For HgS (zinc blende), which share of Hg replaced by Pb gives a density of 5.40 g/cm³, within 0.10 g/cm³? Each run is a CAM-B3LYP calculation in VASP. Only the following settings are available: 0, 25, 50, 75 and 100 %.

A first calculation at 0 % yields 7.36 g/cm³.
The first run used a setting at one end of the range. Its result was too high. Only settings on one side remain. The next run uses 50 % and gives 6.31 g/cm³.
Draw a straight line through the last two results. It meets the target at roughly 93 %. Next run: 100 %, giving 5.42 g/cm³.
The result is close enough to the target 5.40 g/cm³. No further run is needed.